### Locating the strain along [001] under uniaxial stress at which C (diamond) attains a given maximum zone-centre phonon frequency without LO shift

The aim was to find the strain along [001] under uniaxial stress for which C (diamond) has a maximum zone-centre phonon frequency without LO shift of 1332.01 cm⁻¹, to a tolerance of 3.00 cm⁻¹. Calculations were carried out with LDA in GPAW. Runs are available at -3, -2, -1 and 0 % and at no other settings.

We began at -3 %, which yielded 1366.71 cm⁻¹. An extreme setting was used for the first run, and its value exceeded the target. The remaining candidates therefore all lay to one side of it. Moving to -2 % gave 1353.64 cm⁻¹. A straight line through the last two points reaches the target at about -0.3 %. The nearest available setting is 0 %, which gave 1324.67 cm⁻¹. The target is enclosed by the results at -2 % and 0 %. The intermediate setting -1 % was therefore calculated and returned 1339.81 cm⁻¹. No setting met the tolerance. The target of 1332.01 cm⁻¹ lies between the results for -1 % and 0 %, which are neighbouring settings, but neither result is close enough. The nearer of the two is 0 %, with 1324.67 cm⁻¹, and linear interpolation between them places the target at about -0.5 %.